The goal is a density of 5.170 g/cm³ for Ti5AlRuC3 (R3m), give or take 0.006 g/cm³. The question is what strain along [0001] under uniaxial stress gets there. We use PBE calculations in CP2K to find out. Runs were possible at a fixed set of settings only. These were 0, +1, +2 and +3 %.

A first calculation at 0 % gives 5.247 g/cm³.

The current value is too high. Here the physics helps, since stretching a crystal usually lowers its density. The next setting is therefore +1 %. It gives 5.216 g/cm³.

The change helped but fell short. A run further along, at +3 %, gives 5.157 g/cm³.

The target lies between the results at +1 % and +3 %. So we try +2 %, which lies in between. It gives 5.186 g/cm³.

The best the search can offer is +3 %, with 5.157 g/cm³. It is not within the tolerance. The target of 5.170 g/cm³ lies between the results for the neighbouring settings +2 % and +3 %. On a straight line between those results, it would be reached at about +2.6 %.